Calculations with rigid-ion Morse in LAMMPS 22 Jul 2025 were run for Sc2Si2O7 (C2/m) to find the biaxial strain in the (001) plane giving a strain normal to the plane of 0.8 %, within 0.2 %. Only the settings -2, -1, +1 and +2 % were accessible to the calculations.

The first run, at +1 %, gave −0.9 %. The result was too low, and it is known that a crystal that is stretched in a plane usually gets thinner across it. The search therefore moved to −2 %, which gave 1.9 %. Drawing a straight line through the last two results gave about −0.8 % for the target. The run at −1 %, the nearest possible setting, gave 0.9 %. This was close enough to the target, and we stopped the search at that point.